We wish to determine the biaxial strain in the (001) plane that brings the minimum direct gap of Mo4Se3S5 (Pm) to 1.102 eV, to within 0.008 eV. The calculations are made in VASP 6.6.1 with PBE+D3(BJ). The calculations can be carried out only at the following settings: -2.4, -1.6, -0.8 and 0 %.

A first calculation is made at 0 %. The result is 1.208 eV.

Since the first run sat at the edge of the available settings and its value was too high, the remaining settings all lie on one side. Of these, −1.6 % is tried next and gives 1.105 eV. Since this value is close enough to the target of 1.102 eV, the search is complete. It took two runs.